# Reaching a set density in Sc2BeP2S (P-6m2) by changing the pressure

Target: a density of 2.596 g/cm³ for Sc2BeP2S (P-6m2), with a tolerance of 0.010 g/cm³. We vary the pressure and calculate each case with PET-MAD-S 1.6+D3(BJ) in UPET 0.3.1. The settings we can actually compute are 0, 1.5, 3 and 6 GPa, and no others.

Run one, at 0 GPa: 2.545 g/cm³. We are too low at the moment. We know that pressure raises the density. That points to 3 GPa, which gives 2.651 g/cm³. A linear estimate through the last two runs points to about 1.4 GPa. We run the nearest setting, 1.5 GPa, and obtain 2.599 g/cm³. The result matches 2.596 g/cm³ within the tolerance, which ends the search after three runs.